Aim: the biaxial strain in the (0001) plane that brings the volume per atom of ZnCdSeS (P3m1) to 25.1 Å³, within 0.1 Å³. Method: PBE in VASP. The protocol allows runs at -1, 0, +1 and +2 % and at no other settings.

At 0 %, the first calculation yields 24.8 Å³. The last run left the value too low. Given that stretching a crystal usually gives it more volume, the next setting should be +1 %. With it I get 25.1 Å³. The run at +1 %, with 25.1 Å³, meets the target of 25.1 Å³. The search is finished after two runs.